Adjusting the biaxial strain in the (001) plane to give Sb4Te3S3 (C2/m) a chosen density

The aim is a density of 5.593 g/cm³ for Sb4Te3S3 (C2/m), within 0.010 g/cm³, by changing the biaxial strain in the (001) plane. Each setting was calculated with PET-OMat-S+D3(BJ), using UPET 0.3.1. Keep in mind that we can only run the calculations at -2, -1, 0, +1 and +2 %, so the answer has to be one of those settings.

Starting at 0 %, the value is 5.662 g/cm³. The current result is too high, and stretching a crystal usually lowers its density. Putting those two together, the next setting to try was +2 %. It gave 5.525 g/cm³.

Drawing a straight line through the last two results puts the target at roughly +1.0 %. The closest setting I could use is +1 %, and it gives 5.593 g/cm³. That is within the tolerance, so the search stops here.